Out of 9 crystals of space group Ama2 that contain selenium, one is sought whose Young's modulus equals 21.2 GPa within 1.0 GPa. The Young's modulus is computed candidate by candidate with PET-OMat-S in UPET. Previous calculations have determined the volume per atom of all candidates. The table gives these results.

```
candidate      volume per atom (Å³)
BeCu2SnSe4                     22.2
CdAg2SnSe4                     29.3
In2CuAgSe4                     27.2
Zn4TeSe2S                      24.1
CdAg2SnTe2Se2                  32.2
CuAgHgGeSe4                    26.0
GaCuSiSe4                      24.1
TiZnCu2Se2S2                   20.8
Ag2HgGeTe3Se                   31.8
```

Earlier work on crystals of space group Ama2 that contain selenium links the volume per atom to the Young's modulus inversely. Where the volume per atom is larger, the Young's modulus mostly falls. This guides the selection. The first candidate is BeCu2SnSe4. Its Young's modulus comes out as 51.1 GPa. Too high a value calls for a larger volume per atom. The candidate CdAg2SnSe4, with 29.3 Å³, is calculated next and gives 26.0 GPa. A straight line through the last two results puts the target at a volume per atom of about 30.7 Å³. Of the remaining candidates, Ag2HgGeTe3Se comes nearest, with 31.8 Å³. It gives 34.6 GPa. For Ag2HgGeTe3Se, the value moved the wrong way. The volume per atom alone does not determine the result. Further candidates are examined. Since the result is too high, a candidate with a larger volume per atom is chosen. CdAg2SnTe2Se2 has a volume per atom of 32.2 Å³ and gives 21.7 GPa. With this result the sought crystal is found. The search is complete.